At what biaxial strain in the (0001) plane does the mean nearest-neighbour distance of Al2GaInN4 (P3m1) come to 1.916 Å, within 0.001 Å? Calculations with PET-OMat-S+D3(BJ) in UPET answer this. The available settings are limited to -2, -1, 0, +1 and +2 %.

We start at 0 % and get 1.930 Å. Our current value is too high, and stretching a crystal usually moves its atoms apart. The search therefore moves to −2 %, which gives 1.917 Å. This lies within the tolerance around the target of 1.916 Å, and the search stops after two runs.